The target here is a minimum optical phonon frequency of 142 cm⁻¹ for Mg3ZnO4 (Cmmm), accepted within 1 cm⁻¹. Runs at different values of the biaxial strain in the (001) plane are calculated with PBEsol in the unnamed code until one meets it. Calculations are possible at -1.2, 0, +1.2 and +2.4 %. Settings in between these values are not covered.

The starting point is 0 %, and the result there is 152 cm⁻¹.
The result lies above the target. With only one run, the direction is not yet known, so the next run is placed at +2.4 %. It gives 142 cm⁻¹.
This value matches 142 cm⁻¹ within the tolerance, which ends the search.